Calculations with PBEsol, run in Quantum ESPRESSO, were set up to find the thickness of a film with (110) faces at which the electron affinity of Ge2N2O (Cmc2_1) reached 4.74 eV, give or take 0.01 eV. Only a fixed set of settings was available for the simulations: 4.9, 9.8, 14.8 and 19.7 Å.

At 14.8 Å, the starting point, the result was 4.61 eV. Since the result fell short and a single run said nothing about the direction, 9.8 Å was tried next. It gave 4.66 eV. That step went the right way but not far enough, so the next run was at 4.9 Å, further on. It gave 4.74 eV. The value was within the tolerance of the target, which ended the search after three runs.